Which of 8 crystals with the half-Heusler structure has an effective electron mass of 0.638 mₑ, within 0.030 mₑ? The effective electron mass is calculated for one candidate at a time with rSCAN in VASP 6.6.1. Earlier calculations give the band gap of each candidate, as listed below.

```
candidate  band gap (eV)
TaFeSb               1.1
TiRuTe               1.0
VIrSi                0.5
TaFeBi               1.2
HfNF                 4.4
HfNiSi               0.8
HfPtGe               1.3
HfPtSi               1.5
```

Earlier results for crystals with the half-Heusler structure show that those with a larger band gap mostly have a larger effective electron mass. This guides the choice of the next candidate.

The first candidate is HfPtGe, with an effective electron mass of 0.992 mₑ.

Since the value is too high, the search turns to a smaller band gap, choosing HfNiSi (0.8 eV). It gives 0.642 mₑ.

With this result the target is met, and the search among the crystals is complete.